At what share of Sc replaced by Ga would the volume per atom of Sc2O3 (R-3) reach 10.437 Å³, within 0.100 Å³? Calculations with PBEsol in VASP 6.6.1 were used to find out. Only a fixed set of settings was available for the simulations: 0, 25, 50, 75 and 100 %.

The initial run was made at 0 % and gave 12.202 Å³. Since the first run, at one end of the settings, had landed too high, the remaining candidates all lay on one side of it. The calculation at 50 % followed and returned 10.770 Å³. Since the last step had not gone far enough, a run at 75 % followed. It gave 10.495 Å³. That was close enough to 10.437 Å³, and the search ended after three runs.